Calculations with PBEsol in Quantum ESPRESSO 7.5 determine which biaxial strain in the (0001) plane brings the density of Zn5Hg2TeS6 (R3m) to 5.78 g/cm³, within 0.01 g/cm³. Only the settings -2, -1, 0, +1 and +2 % are accessible to the calculations.

The search starts at +2 %, which gives 5.50 g/cm³. The current value is too low. Since stretching a crystal usually lowers its density, the next run moves to +1 %, which gives 5.57 g/cm³. The last two runs define a straight line that meets the target at about −2.0 %. At −2 %, the nearest setting available, the result is 5.78 g/cm³. The value is within the tolerance. The search ends.